### Screening films that contain aluminium for a target electron affinity

Among 11 films that contain aluminium, we seek one whose electron affinity equals 3.80 eV within 0.03 eV, evaluating the candidates one after another with r2SCAN in VASP 6.6.1. The candidates and their mean nearest-neighbour distances, known from earlier calculations, are listed below.

| candidate | crystal structure | film | mean nearest-neighbour distance (Å) |
|---|---|---|---|
| AlGaIn4N6(010) | Cm | 10.2 Å | 1.98 |
| Al3As2P(110) | – | 12 Å, P at the surface | 2.39 |
| AlIn2As3(010) | Imm2 | 6.3 Å | 2.54 |
| AlAs(110) | zinc blende | 16.1 Å | 2.44 |
| AlN(110) | zinc blende | 20.1 Å | 1.87 |
| AlInSbP(11-20) | R3m | 6.4 Å | 2.47 |
| AlP(11-20) | wurtzite | 11.6 Å | 2.33 |
| ZnAlSbTe(11-20) | R3m | 6.5 Å | 2.62 |
| Al2PN(100) | P-4m2 | 16.0 Å | 2.05 |
| AlGa3InP5(11-20) | R3m | 7.8 Å | 2.35 |
| Al2SbAs(11-20) | P3m1 | 12.5 Å | 2.50 |

For films that contain aluminium, earlier results indicate that the electron affinity is mostly larger where the mean nearest-neighbour distance is larger, and the search made use of this.

The search starts with Al3As2P(110), for which the electron affinity is 4.26 eV. With the result too high, the search moves to AlP(11-20), whose mean nearest-neighbour distance of 2.33 Å is smaller, and obtains 3.79 eV. With 3.79 eV, AlP(11-20) meets the target of 3.80 eV, and the search ends after two runs.